Calculations with r2SCAN in VASP determine the biaxial strain in the (001) plane that brings the volume per atom of SiSn (Pmma) to 27.4 Å³ within 0.1 Å³. Of all settings, only 0, +1.2, +2.4 and +3.6 % can be used for runs.

First run at +3.6 % gives 28.1 Å³. As stretching a crystal usually gives it more volume, a value that is too high points to +1.2 %. That run gives 27.3 Å³. The search is complete after two runs, as this result lies within tolerance. Exactly 27.4 Å³ lies at about +1.50 %, interpolated between runs.